### Lattice parameter a of La2YTaO7 (Cmmm) as a function of pressure

The runs below seek the pressure at which La2YTaO7 (Cmmm) has a lattice parameter a of 7.193 Å, within 0.010 Å. All of them were carried out with PBEsol in SIESTA 5.4.2. Runs can be carried out at 0, 2.5, 5, 7.5 and 10 GPa and at no other settings.

The initial run is made at 7.5 GPa and gives 7.249 Å. The result up to here was too high. Given that pressure usually shortens the lattice parameters, the appropriate next setting was 10 GPa, and it gave 7.192 Å. As this lies within the tolerance of the target, the search ended at this point. Between the runs, exactly 7.193 Å would correspond to about 9.96 GPa, as estimated by interpolation.